At which share of Ga replaced by In does AgGaS2 (I-42d) have a maximum gap near the Fermi level of 1.389 eV? Tolerance 0.010 eV. Runs use r2SCAN+D4 in the unnamed code. The available settings are 0, 6.25, 10 and 25 %. Nothing in between can be run.

At 10 % the value is 1.518 eV. Too high. Probe at 6.25 % to find the direction. It gives 1.549 eV. A line through the last two points hits the target near 25.6 %. Closest option is 25 %. Got 1.383 eV. Target met. 25 % gives 1.383 eV. Total: three runs.